Among 15 crystals that contain phosphorus, the question is which has a volume per atom of 10.425 Å³, within 0.600 Å³. To answer it, candidates are calculated in turn with vdW-DF3-opt2 in Quantum ESPRESSO 7.5.

The following table gives the known mean atomic mass of every candidate.

| candidate | structure | mean atomic mass (u) |
|---|---|---|
| Al3Ga2InP6 | P3m1 | 43.4 |
| AlP | rock salt | 29.0 |
| AlGaPN | P3m1 | 35.4 |
| AlGaSbP | P3m1 | 62.4 |
| ZnSiSbP | I2_12_12_1 | 61.5 |
| Ga2In4As3P3 | P3m1 | 76.4 |
| AlBPN | P3m1 | 20.7 |
| Al4P3N | Pm-3m | 26.9 |
| Ga4BiP3 | P-43m | 72.6 |
| AlInP2 | Pmn2_1 | 50.9 |
| AlGaBiP | P3m1 | 84.2 |
| BP | wurtzite | 20.9 |
| Al3B3Sb2PN3 | P31m | 35.8 |
| BP | zinc blende | 20.9 |
| PH13C16O2 | P-1 | 8.4 |

Earlier data on crystals that contain phosphorus show a tendency that helps here. Those with a higher mean atomic mass mostly also have a larger volume per atom, and the next candidate is chosen accordingly.

The first candidate is Al3Ga2InP6, with a volume per atom of 21.406 Å³. Since the result lies above the target, we turn to a crystal with a lower mean atomic mass. This is PH13C16O2, at 8.4 u, and it gives 9.232 Å³. A linear estimate from the last two results places the target near a mean atomic mass of 11.8 u. The closest remaining candidate is AlBPN, at 20.7 u. It gives 11.559 Å³. After three runs, the search ends without a match. The results so far and the rule that guided the search place the wanted crystal at a mean atomic mass between 8.4 u and 20.7 u, yet none of the untried candidates falls in that range. The closest result was that of AlBPN, at 11.559 Å³.